**Which strain along [111] under uniaxial stress yields the wanted volume per atom for SrIr2 (cubic Laves)**

Task: find the strain along [111] under uniaxial stress at which the volume per atom of SrIr2 (cubic Laves) reaches 19.28 Å³, within 0.01 Å³. Calculations with PET-OMat-S in UPET 0.3.1 answer this. Runs are possible only at -3.6, -2.4, -1.2 and 0 %.

Starting at 0 % yields 19.41 Å³.

Because stretching a crystal usually gives it more volume, a value that is too high calls for a move toward -2.4 %. There the result is 19.28 Å³. This lies within the tolerance. Done in two runs.